The task is to pick from 11 crystals of space group R-3m the one whose longitudinal speed of sound is 4.0 km/s, to within 0.1 km/s. Each candidate in turn is calculated with PET-OMAD-S, using UPET. We already know the mean nearest-neighbour distances from earlier calculations. They are:

| candidate | mean nearest-neighbour distance (Å) |
|---|---|
| Ga6As | 2.42 |
| TlBiSe2 | 3.01 |
| Ti2NbB6 | 1.96 |
| CuSbS2 | 2.57 |
| K4ZnAs2 | 2.89 |
| Al3Cu | 2.64 |
| Ni3Pb2S2 | 2.34 |
| GaAuO2 | 2.02 |
| Ni3Pb2O2 | 2.10 |
| Sr2IN | 2.83 |
| Ni3Pb2Se2 | 2.44 |

Earlier results for crystals of space group R-3m link the two properties: a larger mean nearest-neighbour distance usually means a lower longitudinal speed of sound. We use this to choose.

CuSbS2 is tried first. Its longitudinal speed of sound is 4.5 km/s. That is too high. So we take a crystal with a larger mean nearest-neighbour distance: Al3Cu, at 2.64 Å. It gives 5.4 km/s. Al3Cu breaks the rule, since its result moved away from the target. The mean nearest-neighbour distance alone does not decide. We continue. Since the value is too high, the next candidate has a larger mean nearest-neighbour distance. That is K4ZnAs2, with 2.89 Å. Its result is 3.1 km/s. Assuming a straight line through the last two results, the target lies at a mean nearest-neighbour distance of about 2.79 Å. We pick Sr2IN, whose mean nearest-neighbour distance of 2.83 Å is closest, and get 4.0 km/s. So this crystal is the one. The search took four runs.